**How to screen crystals of space group Cm for a target band gap**

This search goes through 11 crystals of space group Cm to find one with a band gap of 4.1 eV, within 0.1 eV. The band gap is calculated with PBE in Quantum ESPRESSO, one candidate at a time. For the geometry, the structures were taken as relaxed earlier with PBEsol. We already know the mean atomic mass of all candidates. It is listed below.

| candidate | mean atomic mass (u) |
|---|---|
| Ta3V3AsP5 | 77 |
| Al6Co2RhRu3 | 57 |
| TaBi2SbO8 | 71 |
| MgZnS2 | 38 |
| MgZnSe2 | 62 |
| MgZnO2 | 30 |
| WMoAs2P2 | 82 |
| ScAlO3 | 24 |
| Al4GaInN6 | 31 |
| Ga3In3Sb2N4 | 71 |
| CrMoN2 | 44 |

For crystals of space group Cm, earlier results show a common pattern: when the mean atomic mass is higher, the band gap is mostly smaller. Let's use that to pick candidates. Starting with Al4GaInN6, the calculation yields 2.5 eV. This is too low, so a crystal with a lower mean atomic mass is taken next: ScAlO3, with 24 u. It gives 4.0 eV. Here we have found the crystal we wanted, after two runs.